A target electronic permittivity among crystals that contain oxygen

Among 10 crystals that contain oxygen, the search looks for one with an electronic permittivity of 6.38, within 0.20. Each candidate is calculated separately with PBEsol in the unnamed code. The following table lists the minimum direct gap for each candidate, taken from earlier calculations.

```
candidate   structure  minimum direct gap (eV)
CsBe2BO3F2        R32                      6.1
Na3VO4          I-42m                      4.1
Hf2SiGeO8       I-4m2                      4.8
Li3PO4         Pmn2_1                      6.1
ThO2           rutile                      4.2
Hf3SnO8          Immm                      2.7
Ba3Zr2TiO9      P-3m1                      2.7
Ca2Nb2O7         C2/m                      4.2
ZrTiO4         I4_1md                      2.5
ZrSnO3           P4mm                      2.0
```

The choice of candidate follows a trend from earlier results for crystals that contain oxygen: where the minimum direct gap is larger, the electronic permittivity is mostly lower.

For Li3PO4, the first candidate, the result is 2.57. Too low. The next candidate, ZrTiO4, has a smaller minimum direct gap of 2.5 eV and gives 6.36. The result is close enough to the target, and the search stops at this crystal.